At which thickness of a film with (10-10) faces does the mean nearest-neighbour distance of Mg2SnS3 (P-3m1) come to 2.43 Å, within 0.01 Å? This was determined from r2SCAN calculations in the unnamed plane-wave code. Only the settings 6.6, 9.8, 13.1 and 16.4 Å are accessible in the present set of runs.

We started at 16.4 Å, which gives 2.53 Å. 13.1 Å was tried next, because the first run, made at the end of the range of settings, gave a value that was too high and left candidates on one side only. It gave 2.50 Å. Moving further in the same direction, to 9.8 Å, yields 2.48 Å. Because the previous step did not go far enough, the next run was at 6.6 Å. It gives 2.43 Å. This lies within the tolerance, and the search for 2.43 Å ended after four runs.